Tuning the transverse strain of Al2AsP (R3m) by strain along [0001] under uniaxial stress

The question is at which strain along [0001] under uniaxial stress the transverse strain of Al2AsP (R3m) reaches -0.36 %, within 0.07 %. Calculations with GFN1-xTB in tblite answer it. Runs are available only at -3, -1.5, +1.5 and +3 %.

The search starts at +3 %. The result is -0.61 %. The last result was too low. The next setting was chosen on the side indicated by a known effect. That effect is that a crystal that is stretched in one direction usually shrinks across it. With -1.5 %, the value is 0.35 %.

A linear estimate from the last two runs puts the target near +1.8 %. The closest setting is +1.5 %, which gives -0.32 %. The search finished after three runs. The last result is within the tolerance.